Picking out a crystal with the right maximum zone-centre phonon frequency without LO shift from crystals of space group Cmcm

Our goal is a crystal with a maximum zone-centre phonon frequency without LO shift of 360 cm⁻¹, within 40 cm⁻¹, chosen from 13 crystals of space group Cmcm. The calculations use r2SCAN in the unnamed code, and we run them for one candidate at a time. Here are the candidates together with their volumes per atom, taken from earlier calculations.

| candidate | volume per atom (Å³) |
|---|---|
| InCl | 29.518 |
| InI | 37.837 |
| BaSe3 | 34.306 |
| Ti3N2O3 | 11.423 |
| YGa2N3 | 11.521 |
| Zr3N2O3 | 14.334 |
| NaBF4 | 11.609 |
| NiB | 7.898 |
| C | 6.128 |
| MoB | 10.300 |
| CdSeO4 | 14.322 |
| InBr | 32.537 |
| BaMgSO | 20.460 |

Among crystals of space group Cmcm, a larger volume per atom mostly goes together with a lower maximum zone-centre phonon frequency without LO shift, as earlier results show. This gives us a useful hint for choosing the next candidate. To begin, we calculate MoB and obtain a maximum zone-centre phonon frequency without LO shift of 696 cm⁻¹. Since the value exceeds the target, the next candidate should have a larger volume per atom. The calculation for BaMgSO, whose volume per atom is 20.460 Å³, gives 671 cm⁻¹. The result is above the target. Moving to a larger volume per atom leads to InCl, whose volume per atom is 29.518 Å³. The calculation gives 134 cm⁻¹. Here the search stops without a result. If we follow the rule that guided it and look at the values gathered so far, the volume per atom we are after should be between 20.460 Å³ and 29.518 Å³. No untried candidate sits inside those bounds. Of all the crystals we computed in three runs, InCl came closest, with a value of 134 cm⁻¹.